### Finding the share of P replaced by B at which TaWMo2P4 (Pmm2) reaches a target lattice parameter a

We want a lattice parameter a of 3.216 Å for TaWMo2P4 (Pmm2), within 0.001 Å. The setting to change is the share of P replaced by B. All runs are PET-OMAD-S calculations in UPET 0.3.1. The choice is limited to 0, 6.25, 12.5 and 25 %. A run at a setting in between is not possible.

The first setting is 12.5 %. It gives 3.213 Å.

The value is too low. We do not yet know the direction, so a second run is made at 0 %. The result is 3.226 Å.

Since the target falls between the results at 0 % and 12.5 %, we go to 6.25 %. There we obtain 3.216 Å.

This meets the target. The search is over after three runs.